Which of these 10 crystals that contain niobium reaches a longitudinal speed of sound of 6.082 km/s, to within 0.080 km/s? Candidates were calculated one by one, PET-MAD-S 1.6 in UPET. The volume per atom of each candidate is known from earlier calculations:

```
candidate         volume per atom (Å³)
Nb6C2N (P312)                    13.95
HfNb3N4 (C2/m)                   11.17
TaNb2V3N6 (P-6)                  10.54
NbMo2N3 (P6_322)                 10.29
Hf2Nb3N5 (R-3m)                  11.20
Nb4P3C (P3m1)                    14.88
ZrNbN2 (P4/mmm)                  11.49
Nb2VC3 (Immm)                    10.58
TaNb2C3 (P-6m2)                  13.10
NbCu (Cmcm)                      14.82
```

In crystals that contain niobium, the volume per atom and longitudinal speed of sound have mostly moved in opposite directions in earlier results: a larger volume per atom, a lower longitudinal speed of sound. That is used to pick the next candidate. The calculated longitudinal speed of sound of Nb2VC3, the first candidate, is 8.062 km/s. Above target, so the next candidate has a larger volume per atom: Nb6C2N at 13.95 Å³. It gives 6.221 km/s. That is above target. Next is NbCu, with a larger volume per atom of 14.82 Å³. Result: 5.033 km/s. Nothing found. Going by the data collected and the rule the search follows, the window for volume per atom is 13.95 Å³ to 14.82 Å³, and no remaining candidate sits inside it. The nearest value came from Nb6C2N: 6.221 km/s.